### How to screen crystals that contain copper for a target transverse speed of sound

This search goes through 12 crystals that contain copper to find one with a transverse speed of sound of 2.18 km/s, within 0.05 km/s. The transverse speed of sound is calculated with MACE-MPA-0 in MACE, one candidate at a time. The table below collects the volume per atom for all candidates, known from earlier calculations.

| candidate | structure | volume per atom (Å³) |
|---|---|---|
| SmYCuO4 | I4mm | 13.063 |
| ZnCu5O6 | Amm2 | 11.227 |
| Cu5W | P6_322 | 12.647 |
| Cu12Sn3Sb | Pmm2 | 14.537 |
| CuScO2 | P6_3/mmc | 13.064 |
| NiCu3Ir4 | P2 | 13.230 |
| Cu2HgGeS4 | P1 | 20.798 |
| CaCu2GeTe4 | Aem2 | 29.558 |
| CuIr2 | I4/mcm | 13.742 |
| FeCuSe2 | P3m1 | 21.420 |
| Mg2CdCu3O6 | Cm | 12.646 |
| In2CuSbSe2 | I-4m2 | 28.894 |

Earlier results for crystals that contain copper show that those with a larger volume per atom mostly have a lower transverse speed of sound. We can use this to guide the choice.

We begin with Cu2HgGeS4. Its calculated transverse speed of sound is 1.67 km/s.

That falls short, so the next candidate is Cu12Sn3Sb, with a smaller volume per atom of 14.537 Å³. Its result is 1.86 km/s.

Because the result is too low, we choose Mg2CdCu3O6, whose volume per atom of 12.646 Å³ is smaller. Its result is 2.19 km/s.

That value is close enough to the target of 2.18 km/s, and this crystal is the one the search was after. It took three runs.